Using VASP 6.6.1 and PBE, we sought the strain along [100] under uniaxial stress at which the transverse strain of Si3Ge (C2/m) comes to −0.110 %, with a tolerance of 0.030 %. Runs are available only at -1.5, -0.75, +0.75 and +1.5 %.

The first run, at −1.5 %, gives 0.262 %. With the value too high and given that a crystal that is stretched in one direction usually shrinks across it, the search continues at +0.75 %: −0.126 %. This lies close enough to the target of −0.110 %, and the search is complete after two runs.